Our task is to locate the share of Si replaced by Sn that brings the shear modulus of Si3Ge3N8 (P-6) to 72 GPa, within 2 GPa, by means of PET-OMat-S+D3(BJ) calculations in UPET. The admissible settings for a run are 0, 33.3, 66.7 and 100 %. No other values can be treated.

We begin at 100 %, which yields 51 GPa.

The first run was placed at one end of the range of settings, and its result came out too low. Only settings on one side are left to try, so the search moves to 33.3 %, which gives 72 GPa.

The result therefore meets the target within the tolerance. In total, two runs were needed.